## Search for a chosen density among crystals that contain oxygen

Calculations with SevenNet-0 in SevenNet search 16 crystals that contain oxygen for a density of 3.976 g/cm³, within 0.200 g/cm³. One candidate is calculated at a time.

The mean atomic mass of each candidate is already known. It is listed below.

```
candidate            structure  mean atomic mass (u)
HfGeSn2O8                 Cmm2                  51.4
LuScSi2O7                 C2/c                  35.3
ZrHfSn2O8                 P2_1                  52.9
SrCaTi2O6                I-42m                  31.9
Zr4C3O                    R-3m                  52.1
Ca6HfO8                  Fm-3m                  36.5
TiMnO3                     R-3                  30.2
WO3                     P2_1/c                  58.0
LaLu2BiO6                P-3m1                  79.4
Sr2TiNbO6               P4/mmm                  41.2
Ba2Pt3O8                  R-3m                  76.0
Zn3Ga2GeO8                  Cm                  38.3
ZrHfTi2O8                  P-1                  41.1
LaLuO3        cubic perovskite                  72.4
Mg2Zn2SiGeO8              Imm2                  29.1
NaLiMn2O4                 Pmm2                  25.5
```

Among crystals that contain oxygen, a higher mean atomic mass mostly goes with a higher density, according to earlier results. The search made use of this.

The first calculation, for Zr4C3O, gives 6.693 g/cm³. This is too high. A crystal with a lower mean atomic mass is next. This is NaLiMn2O4, with a mean atomic mass of 25.5 u. It gives 3.968 g/cm³. The crystal meets the condition. The search took two runs.